Question: which of 9 crystals of space group P-43m has a bulk modulus of 12.8 GPa, within 2.0 GPa? The bulk modulus is calculated with PBE in VASP, one candidate at a time. Earlier calculations give the mean nearest-neighbour distance of each candidate:

\begin{tabular}{lr}
\hline
candidate & mean nearest-neighbour distance (Å) \\
\hline
Ge5C3 & 2.1040 \\
Na3AgI4 & 2.9652 \\
Li4ZnCd3As4 & 2.6723 \\
Cd3HgSe4 & 2.6896 \\
Mg4TeSe3 & 2.6337 \\
Ga3BAs4 & 2.2852 \\
Na3Li4AgSe4 & 2.7710 \\
Na3CuBr4 & 2.6388 \\
Na3LiCl4 & 2.5279 \\
\hline
\end{tabular}

For crystals of space group P-43m, earlier results indicate that the bulk modulus is mostly lower where the mean nearest-neighbour distance is larger. The search uses this to decide which candidate to try.

The first candidate is Cd3HgSe4. Its bulk modulus is 44.2 GPa. The result is above the target. Na3AgI4 has a larger mean nearest-neighbour distance (2.9652 Å) and is tried next. It gives 13.4 GPa. This is the crystal searched for. The search ends.